The question was which of 12 crystals that contain strontium had a volume per atom of 34.255 Å³, within 0.900 Å³. It was answered by PBEsol calculations in VASP 6.6.1, one candidate after another. Known values of mean atomic mass for the candidates are listed below.

\begin{tabular}{lrr}
\hline
candidate & structure & mean atomic mass (u) \\
\hline
BaSrPrSbO6 & F-43m & 58.36 \\
SrMnSi & P4/nmm & 56.88 \\
SrCaO2 & R-3m & 39.92 \\
SrY2B2O7 & R32 & 33.25 \\
Sr3Hf2NbO9 & P-3m1 & 57.12 \\
Sr3Ir2O7 & C2/m & 63.27 \\
Sr2ZrHfO6 & P4/mbm & 54.09 \\
SrGe2PbO6 & P4/mmm & 53.61 \\
SrIn2Ag & P4/mmm & 106.28 \\
SrMgTi2O6 & Fm-3m & 30.37 \\
Sr3LaBi2 & Immm & 136.62 \\
SrScCuS3 & Cmcm & 48.72 \\
\hline
\end{tabular}

Among crystals that contain strontium, a higher mean atomic mass mostly went with a larger volume per atom in earlier results, and the search made use of this. The search started from Sr3Ir2O7, which gave 13.164 Å³. The result was below the target, and the next candidate was chosen with a higher mean atomic mass. This was Sr3LaBi2 (136.62 u), which gave 36.674 Å³. The value exceeded the target, so the search moved to a lower mean atomic mass, taking SrIn2Ag (106.28 u). It gave 24.707 Å³. The search ended without a match. Based on the results obtained and the rule that guided the search, the wanted crystal was expected to have a mean atomic mass between 106.28 u and 136.62 u, but none of the untried candidates fell in that range. The closest result was that of Sr3LaBi2, at 36.674 Å³.